The task in this exercise is to find the strain along [001] under uniaxial stress that brings the minimum direct gap of B8SbAsP6 (Amm2) to 1.201 eV, to within 0.020 eV, using GFN1-xTB as implemented in tblite 0.8.0. Calculations are available only at the following settings: -3.6, -2.4, -1.2 and 0 %.

We begin at 0 % and obtain 1.657 eV. Here the first result is too high, and it came from an extreme setting. That leaves settings on one side only. Taking -2.4 % next, we obtain 1.361 eV. Fitting a straight line to the last two results puts the target at roughly -3.7 %. Running at -3.6 %, the nearest setting, gives 1.189 eV. Since this result is within the tolerance of the target, no further run is needed.